**Which of the crystals that contain palladium has the wanted maximum instantaneous d-shell moment**

I wanted one of 10 crystals that contain palladium with a maximum instantaneous d-shell moment of 0.957 μB, within 0.040 μB. The candidates were calculated one by one with PBEsol+DMFT in w2dynamics. The structures themselves come from an earlier relaxation with r2SCAN, not with the method used here. The DMFT results are for the paramagnetic state at 600 K.

These are the maximum lasting d-shell moment values from earlier calculations, one per candidate:

```
candidate,structure,max. lasting moment of a d shell (μB)
ZrPdSi,P-62m,0.006
LiZrAlPd,F-43m,0.014
Pd2W,I4/mmm,0.009
CoNiPd2Si4,Pm,0.084
InAu4Pd7,P-43m,0.041
MgPd4O8,R-3m,1.691
MnCo5Pd2,I4/mmm,3.679
Cu2PdPtO4,P2/m,0.562
Pd3Pt,P-6m2,0.120
TaPdSi,P-62m,0.026
```

Earlier results for crystals that contain palladium show that a larger maximum lasting d-shell moment mostly goes with a larger maximum instantaneous d-shell moment, so that's a useful guide for picking the next candidate.

First up: TaPdSi, with a maximum instantaneous d-shell moment of 0.808 μB. The value falls short, so the search moves to a larger maximum lasting d-shell moment. Pd3Pt, with 0.120 μB, comes out at 0.735 μB. Pd3Pt went in the opposite direction to what the maximum lasting d-shell moment suggested, so the maximum lasting d-shell moment is only a rough guide. Since the result is below the target, I picked a crystal with a larger maximum lasting d-shell moment, Cu2PdPtO4 with 0.562 μB, and got 0.972 μB. It's within the tolerance, so this is the one. Total: three runs.